**Finding the pressure that gives ZrPtGe (half-Heusler) the right lattice parameter a**

The aim here is to find the pressure at which the lattice parameter a of ZrPtGe (half-Heusler) reaches 6.08 Å, within 0.01 Å. Calculations with LDA in GPAW 26.7.0 provide the answer. Because runs can only be performed at 0, 2, 4 and 6 GPa, the question comes down to choosing among these settings.

Starting at 6 GPa, the calculation returns 6.01 Å.

It is known that pressure usually shortens the lattice parameters. Since the value found so far is too low, the search shifts accordingly to 4 GPa, where the result is 6.04 Å.

A linear estimate from the last two runs points to roughly 1.3 GPa, so the next run uses the nearest available setting, 2 GPa, and yields 6.06 Å.

Fitting a straight line to the last two points puts the target near 0.0 GPa. At 0 GPa, the nearest setting available, the result is 6.08 Å.

This result is close enough to the target of 6.08 Å, and the search stops.